### Looking through crystals of space group P4/mmm that contain platinum for the right product of resistivity and mean free path

The search ran over 9 crystals of space group P4/mmm that contain platinum, looking for a product of resistivity and mean free path of 8.220 ×10⁻¹⁶ Ω m² within 0.200 ×10⁻¹⁶ Ω m². Candidates were calculated one after another with PBE in VASP 6.6.1. From earlier calculations we already had the Fermi velocity of each candidate, listed below.

| candidate | mean Fermi velocity (×10⁵ m/s) |
|---|---|
| FePt | 4.96 |
| Co2PdPt | 3.14 |
| Co2NiPt | 3.21 |
| MnPt | 6.02 |
| AlCuPt2 | 5.88 |
| AgPt | 5.55 |
| NiAgPt2 | 3.57 |
| Fe2PdPt | 4.58 |
| Ni2PdPt | 2.63 |

Earlier work on crystals of space group P4/mmm that contain platinum had shown that a higher Fermi velocity mostly meant a larger product of resistivity and mean free path, so we chose accordingly. The search began with Co2PdPt, at 6.695 ×10⁻¹⁶ Ω m². That was too low, so the next crystal had a higher Fermi velocity. It was NiAgPt2, with 3.57 ×10⁵ m/s, and it gave 8.114 ×10⁻¹⁶ Ω m². That matched the target of 8.220 ×10⁻¹⁶ Ω m², and the search ended after two runs.